For Ge2AsP (single layer), we look for the share of Ge replaced by Si that brings the lattice parameter b to 21.804 Å, allowing a tolerance of 0.040 Å. Each run is a calculation with PBE in GPAW 26.7.0. The calculations are limited to a fixed set of settings, namely 0, 16.7, 50, 83.3 and 100 %, and no values in between are available.

Starting at 100 %, we find 20.959 Å. The first run used a setting at one end of the available range, and its value came out too low. Only settings on one side remain, so the next run uses 50 %. It gives 21.394 Å. From a linear estimate based on the last two runs, the target should lie near 3 %. The run at 0 %, as close as the settings allow, gives 21.828 Å. The result is close enough to the target of 21.804 Å, and no further runs are needed.